How to tune the density of ZnO (wurtzite) through the biaxial strain in the (10-10) plane

For ZnO (wurtzite), we want to find the biaxial strain in the (10-10) plane at which the density comes to 6.02 g/cm³, within 0.01 g/cm³. We answer this with calculations using LDA in CP2K 2026.2. Before we look for an answer, keep in mind that calculations can only be run at a fixed set of settings, namely -3, -2, -1 and 0 %.

We begin at 0 %. This first run gives 5.87 g/cm³.

At this point the result is too low. Here a basic fact helps us: stretching a crystal usually lowers its density. Following it, we choose −2 % for the next run and obtain 5.96 g/cm³.

A straight line through the last two runs reaches the target at about −3.3 %. The nearest setting available is −3 %, and it gives 6.02 g/cm³.

This is within the tolerance, so we stop. In total the search needed three runs.